A search among crystals of space group P-4m2 for a chosen minimum direct gap

Which of 10 crystals of space group P-4m2 has a minimum direct gap of 0.575 eV, within 0.090 eV? The minimum direct gap is calculated for one candidate at a time, with LDA in ABINIT.

The volume per atom of every candidate is known from earlier calculations. Here they are.

| candidate | volume per atom (Å³) |
|---|---|
| AlBN2 | 7.847 |
| AlInP2 | 22.159 |
| YGaN2 | 14.058 |
| InAlN2 | 12.398 |
| Al2SbAs | 25.208 |
| Si7Ge | 19.883 |
| Al2AsP | 21.070 |
| Si7Sn | 21.116 |
| GaIn3P4 | 23.327 |
| ScAlN2 | 11.937 |

For crystals of space group P-4m2, earlier results help. When the volume per atom is larger, the minimum direct gap is mostly smaller. The choice follows this trend. The search begins with Si7Sn. It gives 0.240 eV. The value is below the target. Next is Si7Ge, with a smaller volume per atom of 19.883 Å³. It gives 0.537 eV. Close enough. This is the crystal with a result near 0.575 eV, and no more candidates are needed.